**Target density of ZrTi2Pb3O9 (Cmm2) reached through the strain along [010] under uniaxial stress**

At which strain along [010] under uniaxial stress does the density of ZrTi2Pb3O9 (Cmm2) come to 7.17 g/cm³, within 0.01 g/cm³? This is determined with MACE-MPA-0 in MACE. No settings other than 0, +1.2, +2.4 and +3.6 % were considered in the runs.

The first calculation, at 0 %, results in 7.12 g/cm³. The first run was made at the extreme setting and gave a value that is too low, so only settings on one side remain. The next run, at +2.4 %, gives 7.28 g/cm³. Linear estimation from the last two results gives about +0.7 %. At +1.2 %, the nearest setting available, 7.19 g/cm³ is obtained. No available setting gives a value within the tolerance. The target of 7.17 g/cm³ lies between the results for 0 % and +1.2 %, which are neighbours. Of these, +1.2 % is closer, at 7.19 g/cm³, and a linear estimate places the target at about +0.9 %.

All runs described above are listed below in the order in which they were made.

```
strain (%),density (g/cm³)
0,7.12
2.4,7.28
1.2,7.19
```